We look for the pressure that brings the lattice parameter a of Sc2Ge2Te3S2 (Cm) to 12.5534 Å, within 0.0200 Å, using r2SCAN calculations in VASP. Only the settings 0, 1.5, 3 and 6 GPa are available for calculation.

We start at 0 GPa and obtain 12.8023 Å.

The current value is too high. It is known that pressure usually shortens the lattice parameters, so the search shifts to 1.5 GPa and finds 12.6602 Å.

Drawing a straight line through the two latest points puts the target near 2.6 GPa. At 3 GPa, the nearest setting we can use, the value is 12.5449 Å.

That is within the tolerance, so the search stops here.